The question here is at which biaxial strain in its plane the minimum direct gap of PbO (single layer) reaches 2.600 eV, within 0.009 eV. We answer it with PBE calculations in GPAW. The available settings are -0.5, 0, +0.5 and +1 %, and no others can be run.

The first run, at 0 %, gives 2.552 eV. The value is too low, but one run does not show the direction. We try +1 % next and get 2.426 eV. A linear estimate based on the last two runs lands at about -0.38 %. The run at the nearest setting, -0.5 %, gives 2.600 eV. This is close enough to the target of 2.600 eV, which ends the search after three runs.

Every run from the steps above, in order:

| strain (%) | minimum direct gap (eV) |
|---|---|
| 0 | 2.552 |
| 1 | 2.426 |
| -0.5 | 2.600 |